Calculations with r2SCAN+rVV10 in the unnamed plane-wave code, made one candidate at a time, are used to find which of 11 crystals of three elements reaches an elastic constant C33 of 24 GPa, within 4 GPa.

For each candidate, the volume per atom has already been calculated. Those values are as follows.

| candidate | structure | volume per atom (Å³) |
|---|---|---|
| GaInSe2 | P6_3mc | 26.971 |
| Ga2CoS4 | P-3m1 | 18.989 |
| GeSeS | P3m1 | 21.383 |
| Mo3Te5Se | R3 | 25.312 |
| WPbO4 | I4_1/a | 14.780 |
| GaAlP2 | P3m1 | 20.287 |
| CdPbI4 | R-3m | 38.856 |
| FeH2O2 | P-3m1 | 8.086 |
| GaAlP2 | P-4m2 | 20.282 |
| WMoSe4 | P-6m2 | 20.657 |
| BaSnO2 | P4mm | 18.009 |

Previous results for crystals of three elements suggest a useful rule: where the volume per atom is larger, the elastic constant C33 is mostly lower. The search makes use of this. The first candidate is WMoSe4, with an elastic constant C33 of 47 GPa. To bring the value down, the next choice has a larger volume per atom: Mo3Te5Se, at 25.312 Å³, giving 31 GPa. A straight line through the last two points suggests a volume per atom near 27.349 Å³. Of those left, GaInSe2 (26.971 Å³) comes closest, and yields 35 GPa. The result for GaInSe2 moved away from the target, against the rule of thumb, so the volume per atom is not all that counts. The search goes on. Since the value is above the target, a crystal with a larger volume per atom comes next. CdPbI4, whose volume per atom is 38.856 Å³, yields 22 GPa. This crystal is the one the search set out to find.